This brief searches 12 crystals of space group Cm for one whose band gap is 1.33 eV, to within 0.10 eV. Each candidate is calculated in turn with PBEsol, using GPAW 26.7.0. The structures used here come from an earlier relaxation with PBE. The table below lists the mean atomic mass of each candidate, which is already known.

| candidate | mean atomic mass (u) |
|---|---|
| Hg2SeS | 128.05 |
| Si7GeSn2 | 50.66 |
| HfSnC2 | 80.31 |
| LaLuY2O6 | 58.77 |
| ScAl2In3N6 | 43.95 |
| Al2GaN3 | 27.62 |
| Sc2Al3GaN6 | 27.05 |
| Ta2Nb2AsP3 | 89.44 |
| Al3In3Sb4AsP | 84.86 |
| MgMnS2 | 35.84 |
| AlGaIn2O6 | 42.23 |
| Ge6SnTe6Se | 99.93 |

Earlier results indicate that, for crystals of space group Cm, the band gap is mostly smaller where the mean atomic mass is higher. The choice of candidates follows this pattern. Calculating Si7GeSn2 first gives a band gap of 0.23 eV. Too low. A lower mean atomic mass should help, so Sc2Al3GaN6 (27.05 u) comes next and yields 1.32 eV. With this result, the search has found its crystal after two runs.